Here the goal is a formation energy of −0.387 eV/atom, to within 0.080 eV/atom, and the candidates are 13 crystals of space group C2. Using PBE in the unnamed code, we calculate them one at a time.

Earlier calculations already give the volume per atom of each candidate, as listed below.

| candidate | volume per atom (Å³) |
|---|---|
| Si2GeSnO8 | 16.263 |
| Nb5O12 | 16.949 |
| YScSi2O7 | 12.451 |
| PdPt5Si3 | 15.765 |
| B3BiO6 | 12.417 |
| AgAu3As4O12 | 21.429 |
| NaLi3Al4O8 | 11.351 |
| Y3ScAl2N6 | 12.336 |
| Al2AsP | 22.138 |
| SrAg4PbO4 | 19.101 |
| ZrHf2CN2 | 12.182 |
| Ga3In2P5 | 22.938 |
| YSc4AlN6 | 11.626 |

For crystals of space group C2, earlier results show that volume per atom and formation energy tend to rise together: a larger volume per atom mostly means a higher formation energy. We use this to pick the next candidate.

First up is YSc4AlN6, and its formation energy is −1.628 eV/atom.

That is too low, so the next pick has a larger volume per atom: Nb5O12, at 16.949 Å³. It gives −2.537 eV/atom.

Contrary to the rule of thumb, Nb5O12 takes us further from the target. The volume per atom is clearly not the whole story, but the search continues. Since the value falls short, we look for a larger volume per atom and choose Ga3In2P5, with 22.938 Å³. Its result is −0.345 eV/atom.

With this result, the search is over: this is the crystal we wanted, found after three runs.